**Elastic constant C13 across crystals that contain phosphorus**

I used SevenNet-0+D3(BJ) in SevenNet to find which of 14 crystals that contain phosphorus reaches an elastic constant C13 of 108.7 GPa. The tolerance was 3.0 GPa, and each run covered one candidate.

Each candidate's volume per atom is known from earlier calculations, as follows:

| candidate | structure | volume per atom (Å³) |
|---|---|---|
| AlGa3In2P6 | P3m1 | 21.850 |
| Lu4P2O3 | P-6m2 | 16.754 |
| Mg2PBr | R3m | 25.723 |
| Sc2AsPO8 | I-4m2 | 11.166 |
| Rb2BaMgP2O8 | P-3m1 | 14.053 |
| Al3As2P | I-4m2 | 21.868 |
| In3As2P | I-4m2 | 27.287 |
| Zn2PI | R3m | 25.740 |
| Lu2AsPO8 | I-4m2 | 12.011 |
| AlIn4P5 | R3m | 24.369 |
| GaIn4P5 | R3m | 24.412 |
| Li3PSe4 | I-42m | 22.060 |
| K2BaMgP2O8 | P-3m1 | 13.263 |
| Y4P2O3 | P-6m2 | 18.458 |

For crystals that contain phosphorus, earlier results link the two properties in opposite directions. Those with a larger volume per atom mostly have a lower elastic constant C13. I picked candidates on that basis.

1. The search began with Y4P2O3. That gives 75.6 GPa.
2. That is too low. So the next candidate has a smaller volume per atom: K2BaMgP2O8, at 13.263 Å³. It gives 35.1 GPa.
3. K2BaMgP2O8 took the result further from the target. That shows the volume per atom is only a rough guide. To raise the result, we choose Sc2AsPO8, whose volume per atom of 11.166 Å³ is smaller. The calculation gives 110.6 GPa.

This is the one. The search among the crystals stops here.